Goal: find the biaxial strain in the (0001) plane at which the in-plane stress of Al3In4As4P3 (R3m) reaches -0.7 GPa, within 0.1 GPa. Calculations with PBEsol in VASP 6.6.1 answer this. Possible settings: -1, -0.5, +0.5 and +1 % only.

A first calculation at +0.5 % yields 0.7 GPa.

Next run: -0.5 %, chosen because the value is too high and more stretching needs more tensile stress. It gives -0.7 GPa. Target reached within the tolerance after two runs, so no further runs are needed.